For Zn5CdS6 (R3m), I searched for the strain along [0001] under uniaxial stress that gives a mean nearest-neighbour distance of 2.325 Å within 0.001 Å, using calculations with PBEsol in VASP. Runs were possible only at -1, 0, +1 and +2 %, so I had to choose from these values.

I started at 0 % and got 2.332 Å.

Because stretching a crystal usually moves its atoms apart, and my value was too high, I tried -1 % next and obtained 2.325 Å. That is close enough to the target of 2.325 Å, and the search ended after two runs.